The question addressed here is what biaxial strain in the (001) plane gives Sr6ZnRu2O12 (C2/m) a strain normal to the plane of −1.78 %, allowing a deviation of 0.20 %. It is answered by calculations with PBEsol in VASP 6.6.1. The setting may take the values -2.4, -1.2, +1.2 and +2.4 % and no others.

The first run, at −2.4 %, gives 1.99 %. So far the value is too high. It is known that a crystal that is stretched in a plane usually gets thinner across it. The search therefore continues with +1.2 %, and the result is −0.92 %.

According to a straight line through the last two values, the target should be met at roughly +2.3 %. The run at +2.4 %, the nearest setting available, gives −1.77 %. The tolerance is satisfied with this run, which concludes the search after three runs.